# Finding the pressure that gives MgCo6Si3Ge3 (P-6m2) a desired lattice parameter a

Here the question is at which pressure the lattice parameter a of MgCo6Si3Ge3 (P-6m2) comes to 4.8683 Å (within 0.0030 Å). Calculations with PET-OMAD-S in UPET provide the answer. Runs are available at 0, 1.5, 3 and 6 GPa and at no other settings.

Beginning at 3 GPa, we find 4.8946 Å. The value so far is too high. Since pressure usually shortens the lattice parameters, the next run moved to 6 GPa, which gave 4.8664 Å. That result lies within the tolerance, and no further runs were needed. The search took two runs in total.